Which of 12 crystals that contain molybdenum has a longitudinal speed of sound of 4.84 km/s, within 0.10 km/s? The longitudinal speed of sound is calculated with PET-MAD-S 1.6 in UPET 0.3.1, one candidate at a time.

Known from earlier calculations, the mean nearest-neighbour distance of each candidate is given in the following table.

| candidate | mean nearest-neighbour distance (Å) |
|---|---|
| Mo2Si3C5 (Imm2) | 1.9140 |
| Pt2WMo (Pm) | 2.7469 |
| AlMo3 (P4/mmm) | 2.7032 |
| Hf3MoN4 (Cmmm) | 2.2279 |
| Hf3Mo3C2N4 (P3m1) | 2.2223 |
| Ti3MoN2 (Imm2) | 2.0285 |
| CaMoGeO6 (P312) | 1.9515 |
| IrMoO5 (Amm2) | 1.8761 |
| TiW2MoSi5 (Cm) | 2.5869 |
| NbPtMo2 (P4_2/mmc) | 2.5789 |
| RuMoGe (P-6m2) | 2.5671 |
| W2MoSi5Ge (I4mm) | 2.5915 |

In earlier results for crystals that contain molybdenum, crystals with a larger mean nearest-neighbour distance mostly show a lower longitudinal speed of sound. That is the rule used here to select candidates.

The first candidate is Hf3Mo3C2N4, with a longitudinal speed of sound of 6.56 km/s.

Since the result is too high, we pick a crystal with a larger mean nearest-neighbour distance, namely Pt2WMo (2.7469 Å), and get 4.85 km/s.

Here the search ends, since this is the crystal we wanted.